The aim was a mean nearest-neighbour distance of 2.536 Å for Ga4In4Se7S (P3m1), within 0.001 Å, by adjusting the biaxial strain in the (0001) plane. All runs were PBE+D3(BJ) calculations in GPAW. We can run at -1.5, -0.75, 0, +0.75 and +1.5 %, but not at anything in between or beyond those.

Starting at 0 %, I obtained 2.547 Å. So far the value had come out too high. As stretching a crystal usually moves its atoms apart, the sensible next step was -1.5 %, and that run gave 2.536 Å. That falls within the tolerance, so no further runs were needed.